The search covers 11 sheets that contain tellurium, with the aim of finding an interlayer binding energy of 0.39 J/m² (tolerance 0.01 J/m²). Candidates were calculated one after another with PBE+D3(BJ) in GPAW. For each candidate, the layer spacing is available from earlier calculations and is given in the following table.

| candidate | form | layer spacing (Å) |
|---|---|---|
| B2TeS2 | turned 180°, S over S | 10.022 |
| InTe | parallel, Te over In | 8.704 |
| ZrTeSe | turned 180°, Te over Zr | 6.669 |
| SnTe2 | turned 180°, Te over Sn | 6.066 |
| Y2Te2Se | turned 180°, Te over Te | 10.663 |
| SnSb2Te2Se2 | parallel, Te over Sn | 13.640 |
| WTeS | turned 180°, S over W | 6.470 |
| Pt2TeS | parallel, S over Pt | 6.840 |
| Ga2TeSe | turned 180°, Te over a hollow | 8.044 |
| ZnSnTe2 | parallel, Te over Zn | 8.206 |
| BiAsTeSe2 | parallel, Te over Bi | 9.784 |

Earlier results for sheets that contain tellurium show that those with a larger layer spacing mostly have a lower interlayer binding energy. This trend guided the choice of candidates.

First, Pt2TeS was calculated. The result is 0.68 J/m².

To lower the result, a candidate with a larger layer spacing was selected: Y2Te2Se, with 10.663 Å. It gives 0.26 J/m².

Linear estimate: a layer spacing of about 9.480 Å. Nearest remaining candidate: BiAsTeSe2, with 9.784 Å. Result: 0.39 J/m².

This crystal is the one sought, and the search ends after three runs.